For Ta2O5 (C2/c), the mean nearest-neighbour distance depends on the pressure. The search seeks a mean nearest-neighbour distance of 1.896 Å, within 0.001 Å. The calculations use VASP with PBEsol. Runs can be made at 0, 3, 6 and 9 GPa only.

At 0 GPa, the first result is 1.899 Å.
The result so far was too high. Since pressure usually brings the atoms closer together, the next run used 3 GPa. It gave 1.896 Å.
This is close enough to the target. The search took two runs in all.